The task is to find which of 12 elemental crystals comes to a maximum zone-centre phonon frequency without LO shift of 227.1 cm⁻¹, allowing 7.0 cm⁻¹. The candidates are calculated with LDA in Quantum ESPRESSO, one at a time.

The following table shows the mean nearest-neighbour distance of the candidates, which is known from earlier calculations.

```
candidate      mean nearest-neighbour distance (Å)
Ge (diamond)                                 2.433
Ge (P4_2/mnm)                                2.432
Ag (hcp)                                     2.833
Re (hcp)                                     2.716
Ru (hcp)                                     2.615
Os (hcp)                                     2.657
Mg (hcp)                                     3.123
Te (P3_121)                                  2.924
C (diamond)                                  1.529
Y (hcp)                                      3.436
Cu (hcp)                                     2.485
As (R-3m)                                    2.523
```

Earlier results for elemental crystals show that those with a larger mean nearest-neighbour distance mostly have a lower value of the maximum zone-centre phonon frequency without LO shift. This was used to guide the choice of candidates. The search starts with Ru, which gives 272.8 cm⁻¹. This is too high, so the next candidate has a larger mean nearest-neighbour distance: Os, with 2.657 Å. It gives 227.4 cm⁻¹. Since this lies within the tolerance, this crystal is the one being searched for.